## Search among crystals that contain fluorine for a target band gap

It is to be determined which of 8 crystals that contain fluorine reaches a band gap of 3.76 eV, with a tolerance of 0.10 eV. The calculations are run one candidate at a time in w2dynamics 1.1.5 on the bands of Quantum ESPRESSO 7.5, with PBEsol+DMFT. The calculations were done on structures that had previously been relaxed with PBEsol. The DMFT results are for the paramagnetic state at 600 K.

For each candidate, the mean atomic mass is known beforehand. These values are listed here.

```
candidate     structure  mean atomic mass (u)
CaMnAsF          P4/nmm                    47
TiMnF6              R-3                    27
PdSnF6              R-3                    42
Sr2Fe2Se2OF2     I4/mmm                    55
BaMnAsF          P4/nmm                    72
MnNiF6              R-3                    28
MgMoF6              R-3                    29
MnPbAsF          P4/nmm                    89
```

The candidates were chosen with the help of a trend seen in earlier results for crystals that contain fluorine: where the mean atomic mass is higher, the band gap is mostly smaller. The first candidate is BaMnAsF, for which 1.11 eV is obtained. The result is below the target. MgMoF6, whose mean atomic mass is lower (29 u), is calculated next, and 1.02 eV is obtained. The result for MgMoF6 moved away from the target, against the rule of thumb, so the mean atomic mass is not all that counts. The search is continued. Since the value is too low, a lower mean atomic mass is looked for. TiMnF6 (27 u) is chosen and gives 4.50 eV. The value lies above the target, and a candidate with a higher mean atomic mass is taken: MnNiF6 (28 u), which gives 3.73 eV. Since the result lies within the tolerance of the target, the search among the crystals is ended here, after four runs.